To establish the biaxial strain in the (010) plane that gives Sb2O3 (Pccn) a volume per atom of 16.78 Å³, within 0.02 Å³, a series of PBEsol calculations is run in Quantum ESPRESSO. Calculations are available only at -0.5, 0, +0.5 and +1 %.

The search begins at +0.5 %, where the result is 16.62 Å³.

Because stretching a crystal usually gives it more volume, a value that is too low points to +1 % as the next setting. This run gives 16.78 Å³.

This lies within the tolerance, and no further runs are required.